For MoSeS (single layer), we looked for the biaxial strain in its plane at which the film height was 3.32 Å, give or take 0.01 Å. We ran r2SCAN in VASP at one setting after another. We restricted ourselves to 0, +1.5, +3 and +6 %, because no calculations could be carried out at any other setting.

The first run, at +1.5 %, gave 3.35 Å. The value was above the target, but a single run did not show the direction to move in. We tried 0 % next and got 3.38 Å. The last two runs defined a straight line, which met the target at about +3.0 %. We chose +3 % as the nearest setting, and it gave 3.31 Å. This result was within the tolerance. At +3 %, the value was 3.31 Å, close enough to 3.32 Å, after three runs.